I ask at which pressure the lattice parameter a of LiCuCl2 (R-3m) reaches 3.60 Å, within 0.01 Å, and answer it with PW91 calculations in GPAW. The available settings are limited to 0, 3, 6, 9 and 12 GPa. No other settings can be run.

The run at 0 GPa comes first and gives 3.67 Å. I next try 6 GPa, because the current value is too high and pressure usually shortens the lattice parameters. The run gives 3.54 Å. From the last two runs, a straight line points to about 3.2 GPa. At 3 GPa, the nearest available setting, the result is 3.60 Å. This result lies close enough to 3.60 Å, and the search ends after three runs.